Among 12 crystals that contain phosphorus, the task is to identify a crystal whose maximum zone-centre phonon frequency without LO shift equals 781 cm⁻¹ within 10 cm⁻¹. Each candidate in turn is calculated with PET-MAD-S 1.6 in UPET.

Earlier calculations provide the mean nearest-neighbour distance of each candidate, and the table below summarises them.

| candidate | structure | mean nearest-neighbour distance (Å) |
|---|---|---|
| ScPb2PTe6 | Fm-3m | 2.90 |
| Al3AsP2 | Pmm2 | 2.39 |
| In5Sb3PN | R3m | 2.55 |
| In5As4P | I-4m2 | 2.62 |
| MoP2 | Cmc2_1 | 2.27 |
| Al2GaSb2P | Cm | 2.48 |
| NbWPC | Pmma | 2.24 |
| Ga6SbPTe4 | C2/m | 2.74 |
| Ga4SbAsP4 | R3m | 2.40 |
| ScP2S4Br | P4/mmm | 2.40 |
| Al8GaInP10 | Cm | 2.37 |
| In5As4P | R3m | 2.61 |

Among crystals that contain phosphorus, earlier results show that those with a larger mean nearest-neighbour distance mostly have a lower maximum zone-centre phonon frequency without LO shift. This trend guided the choice of candidates.

The first calculation is made for Ga6SbPTe4 and gives 201 cm⁻¹. This is too low, so a crystal with a smaller mean nearest-neighbour distance is tried next: NbWPC, whose mean nearest-neighbour distance is 2.24 Å. It gives 779 cm⁻¹. Since this lies within the tolerance, the crystal in question is the one sought, and the search stops after two runs.